### Formation energy screening across crystals that contain tungsten

Among 11 crystals that contain tungsten, a crystal with a formation energy of 0.407 eV/atom ± 0.040 eV/atom is sought. Candidates are calculated one by one with PET-OMat-S in UPET.

Values of the mean nearest-neighbour distance from earlier calculations are given for each candidate in the table below.

```
candidate        mean nearest-neighbour distance (Å)
VW2N3 (Amm2)                                    2.15
MnWSb2 (P-3m1)                                  2.77
NbW2 (Cmmm)                                     2.76
NiPtW2 (Pmmm)                                   2.63
HfWMo2N4 (P2/m)                                 2.20
Nb3Co6PtW3 (Cm)                                 2.50
TiWN (Pmn2_1)                                   2.08
VWN2 (Pmma)                                     2.13
AlCo8W3 (R3m)                                   2.46
HfCr2WN4 (P3m1)                                 2.10
TiCuAgW (P4mm)                                  2.69
```

For crystals that contain tungsten, earlier results indicate that the formation energy is mostly higher when the mean nearest-neighbour distance is larger. This is used to select candidates.

Starting with Nb3Co6PtW3 gives −0.141 eV/atom.

This is too low, so a crystal with a larger mean nearest-neighbour distance is next: MnWSb2, with a mean nearest-neighbour distance of 2.77 Å. It gives 0.395 eV/atom.

This meets the target within the tolerance, and the search among the crystals ends here.